## Search over biaxial strain in its plane for a target mean nearest-neighbour distance of W2Se3S (single layer)

Using PBE in GPAW 26.7.0, I searched for the biaxial strain in its plane at which W2Se3S (single layer) has a mean nearest-neighbour distance of 2.499 Å, within 0.002 Å. The answer has to come from runs at 0, +1.2, +2.4 and +4.8 %, as I cannot run at any other setting.

A first calculation at +4.8 % gives 2.517 Å.

So far the value is too high. Since stretching a crystal usually moves its atoms apart, I moved to +2.4 %, which gives 2.499 Å.

That result lies close enough to the target of 2.499 Å, and the search stops after two runs.